Biaxial strain in the (001) plane as a route to a target minimum direct gap in InAgW2O8 (P2/c)

The aim is to find the biaxial strain in the (001) plane at which InAgW2O8 (P2/c) has a minimum direct gap of 2.342 eV, within 0.010 eV. Each run is an LAK calculation in VASP. Relaxation of the structures was done earlier, using r2SCAN. Only -2.4, -1.6, -0.8 and 0 % are possible as settings for the runs.

A first run at 0 % gives 2.416 eV.

An end setting was tried first, and the value it gave lies above the target. The remaining candidates are therefore all on one side. −0.8 % is next and yields 2.345 eV.

That meets the target within the tolerance, so the search finishes with two runs.